Here we look for a biaxial strain in the (001) plane that brings the band gap of MnCl2 (R-3m) to 1.48 eV. The tolerance is 0.01 eV. The runs use rev-vdW-DF2 in VASP. The calculations can be done at -3, -2, -1 and 0 %. No other settings are available.

We start at -2 %. The result is 1.56 eV.

That is too high. One run does not tell us which way to go, so we try a second setting, -1 %. It gives 1.62 eV.

Using a straight line through the last two runs, we expect the target near -3.3 %. The closest setting is -3 %, and it gives 1.48 eV.

Good, that is within the tolerance. No more runs are needed.